A maximum zone-centre phonon frequency without LO shift of 110.3 cm⁻¹, within 6.0 cm⁻¹, is sought among 10 crystals of two elements, calculating the candidates one by one with MACE-MPA-0 in MACE.

Earlier calculations give the volume per atom of each candidate, as listed in the table below.

```json
[
  {"candidate": "Pd3Sn", "structure": "Cu3Au type", "volume per atom (Å³)": 16.7},
  {"candidate": "LiIn7", "structure": "P-6m2", "volume per atom (Å³)": 25.9},
  {"candidate": "ZnNi", "structure": "CsCl type", "volume per atom (Å³)": 12.1},
  {"candidate": "Ga2Cu", "structure": "P4/mmm", "volume per atom (Å³)": 15.8},
  {"candidate": "LaNi2", "structure": "cubic Laves", "volume per atom (Å³)": 16.6},
  {"candidate": "SrTe", "structure": "rock salt", "volume per atom (Å³)": 37.9},
  {"candidate": "Zr2Au", "structure": "I4/mmm", "volume per atom (Å³)": 21.1},
  {"candidate": "OsSi", "structure": "P2_13", "volume per atom (Å³)": 13.5},
  {"candidate": "FePd", "structure": "R-3m", "volume per atom (Å³)": 14.1},
  {"candidate": "MoPb2", "structure": "I4/mmm", "volume per atom (Å³)": 22.5}
]
```

Since earlier results for crystals of two elements mostly pair a larger volume per atom with a lower maximum zone-centre phonon frequency without LO shift, the search is steered accordingly.

Starting with Pd3Sn, the result is 188.8 cm⁻¹. Since the result is too high, MoPb2 is taken next, with its larger volume per atom of 22.5 Å³. It gives 137.1 cm⁻¹. A linear estimate from the last two results places the target near a volume per atom of 25.5 Å³. The closest remaining candidate is LiIn7 (25.9 Å³), which gives 283.4 cm⁻¹. For LiIn7, the result departs from the target despite the rule of thumb. The volume per atom is evidently not the only factor, and the search proceeds. Since the result lies above the target, the next candidate should have a larger volume per atom. The choice is SrTe (37.9 Å³), giving 109.8 cm⁻¹. This crystal is therefore the one sought, found after four runs.